Among 14 films with (010) faces, I looked for one with an electron affinity of 5.134 eV, within 0.100 eV, calculating the electron affinity with PBEsol in the unnamed code for one candidate at a time.

Earlier calculations provide the band gap for all of the candidates, which I list here.

\begin{tabular}{lrrr}
\hline
candidate & crystal structure & film & band gap (eV) \\
\hline
ScInN2(010) & Cm & 8.9 Å & 1.27 \\
Al3SbAsP(010) & Cm & 6.1 Å & 0.16 \\
Al2GaIn3N6(010) & Cm & 14.9 Å & 0.74 \\
CdSbS2Br(010) & C2/m & 5.9 Å & 0.99 \\
MgHgS2(010) & Cm & 8.2 Å & 1.80 \\
Sc4AlGaN6(010) & C2/m & 13.8 Å & 0.61 \\
Lu2Se3(010) & Immm & 5.5 Å & 1.78 \\
HfO2(010) & Pnma & 4.9 Å & 4.52 \\
Na5LiC6(010) & Imm2 & 12.1 Å & 3.31 \\
AlGa4InAs6(010) & Cm & 18.2 Å & 0.76 \\
Al2GaAsP2(010) & Imm2 & 7.8 Å & 1.08 \\
CsCN(010) & Amm2 & 8.6 Å & 4.31 \\
AlIn2Cu3O6(010) & C2/m & 14.2 Å & 0.36 \\
MgZn3O4(010) & Cm & 8.1 Å & 1.70 \\
\hline
\end{tabular}

For films with (010) faces, earlier results indicate that the electron affinity is mostly smaller where the band gap is larger. The choice of candidates followed this.

I began with Al2GaAsP2(010), whose electron affinity came out as 4.368 eV.

The result being too low, the next candidate was Al3SbAsP(010), which has a smaller band gap (0.16 eV). It gave 5.154 eV.

This is the crystal I was looking for, so the search ends here.